### Target volume per atom for Zn3TeSeS (P3m1): scan of biaxial strain in the (0001) plane

Which biaxial strain in the (0001) plane gives Zn3TeSeS (P3m1) a volume per atom of 24.166 Å³ within 0.050 Å³? Runs with PET-OMat-S in UPET answer this. Runs are possible only at -1.5, -0.75, 0, +0.75 and +1.5 %.

The first run, at 0 %, gives 24.382 Å³. The value so far is too high. Since stretching a crystal usually gives it more volume, the next setting is -1.5 %, which gives 23.871 Å³. By a straight line through the last two runs, the target lies at about -0.63 %. Run at -0.75 %, the nearest available: 24.131 Å³. The search is complete after three runs, as this result lies within tolerance.